Selection among crystals that contain indium by Young's modulus

From a set of 12 crystals that contain indium, a crystal with a Young's modulus of 72 GPa is sought, with a tolerance of 3 GPa. The Young's modulus is computed for one candidate at a time using PET-OMat-S in UPET.

The mean nearest-neighbour distance of each candidate is known from earlier calculations and is listed below.

```
candidate     structure  mean nearest-neighbour distance (Å)
LiInSe2           I-42d                                 2.59
Al3Ga3In2As8         C2                                 2.50
In2Co3Pd3Sb2       Pmm2                                 2.59
In2Co            P4/mmm                                 2.68
In2Pt            I4/mcm                                 2.86
AlIn2As3           P3m1                                 2.57
AlIn3As2P2           Pm                                 2.51
In2BSbAs2          Imm2                                 2.33
Ta4AlInC2         P-6m2                                 2.37
Ga2In5As3P4         R3m                                 2.55
Al3GaIn2P6         P3m1                                 2.41
K6InAuS4            R-3                                 2.83
```

Previous calculations on crystals that contain indium show a tendency for the Young's modulus to be lower when the mean nearest-neighbour distance is larger. This tendency informs the choice of the next candidate.

Al3Ga3In2As8 is taken as the first candidate. The calculated Young's modulus is 85 GPa.

This is too high, so a crystal with a larger mean nearest-neighbour distance is chosen next: Ga2In5As3P4, with a mean nearest-neighbour distance of 2.55 Å. It gives 76 GPa.

Fitting a straight line to the last two points gives a mean nearest-neighbour distance of roughly 2.57 Å for the target. Among the candidates left, AlIn2As3, with 2.57 Å, is closest. Its result is 74 GPa.

The value agrees with the target of 72 GPa within the tolerance, so this crystal is the one being looked for.